The question is which biaxial strain in the (001) plane brings the volume per atom of LaAlGe (I4_1md) to 23.167 Å³, within 0.060 Å³. Runs with PBEsol in the unnamed plane-wave code are used to find it. Only the settings 0, +1.2, +2.4 and +3.6 % are accessible in the calculations.

A first calculation is made at 0 %. It yields 22.814 Å³.

The last result was too low. The correction follows from the fact that stretching a crystal usually gives it more volume. The next run was made at +1.2 %. This gave 23.195 Å³.

The result meets the target of 23.167 Å³ within the tolerance. No further run is needed, and the search ends after two runs.

Interpolation between the calculated points gives about +1.11 % for exactly 23.167 Å³.